I looked for the thickness of a film with (101) faces at which FeNi (P4/mmm) has a density of states near the Fermi level of 0.90 states/eV per atom, within 0.01 states/eV per atom. The runs used PBEsol in GPAW. We can only run it at 6.1, 8.1, 10.1 and 12.1 Å.

First I tried 12.1 Å. The result was 0.81 states/eV per atom.

Since the first setting sits at the edge of the range and fell short, only one direction is open. I ran 8.1 Å next. The result is 0.90 states/eV per atom. So 8.1 Å does it, with 0.90 states/eV per atom. In total I needed two runs.